## Searching films with (110) faces that contain oxygen for a chosen band gap

We look for a crystal among 13 films with (110) faces that contain oxygen whose band gap is 3.50 eV, within 0.20 eV. The band gap is calculated with r2SCAN, using the unnamed code, for one candidate after the other. Earlier calculations give the mean nearest-neighbour distance for every candidate, as shown in the following table.

| candidate | crystal structure | film | mean nearest-neighbour distance (Å) |
|---|---|---|---|
| LuVO4(110) | I4_1/amd | 7.5 Å | 1.79 |
| Ba2YNbO6(110) | Fm-3m | 8.9 Å | 2.15 |
| SiGeO4(110) | C222_1 | 10.0 Å | 1.65 |
| Mg5Zn2O7(110) | – | 10 Å, Zn at the surface | 2.06 |
| TiO2(110) | Pbcn | 3.5 Å | 1.79 |
| YPO4(110) | I4_1/amd | 7.3 Å | 1.67 |
| Bi2SeO6(110) | Ccce | 5.3 Å | 1.86 |
| V4SeO7(110) | – | 13 Å, Se at the surface | 1.92 |
| WSiO4(110) | I4_1md | 6.5 Å | 1.71 |
| NbRuO2(110) | – | 8 Å, Ru at the surface | 2.02 |
| Ag2O3(110) | Fdd2 | 12.1 Å | 1.98 |
| Mg2V2O7(110) | C2/m | 5.0 Å | 1.76 |
| Ti4CO(110) | I4_1md | 7.4 Å | 2.06 |

Earlier results for films with (110) faces that contain oxygen show that those with a larger mean nearest-neighbour distance mostly have a smaller band gap. We use this to guide the choice of the next candidate.

1. The first candidate is YPO4(110), with a band gap of 5.31 eV.
2. The value lies above the target. We therefore choose a crystal with a larger mean nearest-neighbour distance, namely Bi2SeO6(110) (1.86 Å), which gives 3.52 eV.

That is close enough to 3.50 eV, and the search among the crystals is complete.